Runs in UPET 0.3.1 with PET-OMat-S are used to find the biaxial strain in the (110) plane at which the strain normal to the plane of BaCaNb2O6 (P4/mmm) comes to 0.68 %, to within 0.10 %. The choice is restricted to -1.5, -0.75, +0.75 and +1.5 %.

First run at +1.5 %: the result is -1.34 %. -0.75 % is tried next because the value so far is too low and a crystal that is stretched in a plane usually gets thinner across it. The result is 0.68 %. The result is within the tolerance. The search is complete after two runs.